# A screen of cadmium-doped crystals for a chosen maximum gap near the Fermi level

To find a crystal among 13 cadmium-doped crystals with a maximum gap near the Fermi level of 5.609 eV to within 0.200 eV, sequential r2SCAN calculations were carried out in the unnamed code. The following table lists the candidates together with their change in volume per atom, taken from earlier calculations.

| candidate | crystal structure | defect | change in volume (%) |
|---|---|---|---|
| In4CuAg3Te8 | P-4 | Cd-doped, cell of 32 atoms | −0.48 |
| GaN | zinc blende | Cd-doped, cell of 32 atoms | 2.20 |
| InAgO2 | R-3m | Cd-doped, cell of 28 atoms | 0.33 |
| LiNb3O8 | Cmcm | Cd-doped, cell of 48 atoms | 2.25 |
| ScGaCu2O4 | P-3m1 | Cd-doped, cell of 32 atoms | 3.66 |
| MgGaInO4 | R3m | Cd-doped, cell of 28 atoms | 0.73 |
| YAlO3 | Pnma | Cd-doped, cell of 40 atoms | 4.27 |
| In6SbAsP4 | C222 | Cd-doped, cell of 24 atoms | −0.32 |
| AlAgSe2 | I2_12_12_1 | Cd-doped, −1.5% biaxial strain in the (100) plane, cell of 32 atoms | 1.34 |
| ZnSnAs2 | I-42d | Cd-doped, cell of 32 atoms | 1.48 |
| BaCu2O2 | I4_1/amd | Cd-doped, cell of 30 atoms | 2.17 |
| Sc2S3 | Fddd | Cd-doped, cell of 40 atoms | 0.34 |
| ZrO2 | P4_2/nmc | Cd-doped, cell of 48 atoms | 0.81 |

The selection relied on a trend observed earlier for cadmium-doped crystals: where the change in volume per atom was larger, the maximum gap near the Fermi level was mostly larger as well.

We began with Cd-doped ScGaCu2O4, which gave 1.586 eV. This result was too low, so a crystal with a larger change in volume per atom was taken next: Cd-doped YAlO3, with 4.27 %, gave 5.646 eV. The search among crystals ended here, as this candidate matched the target within the tolerance.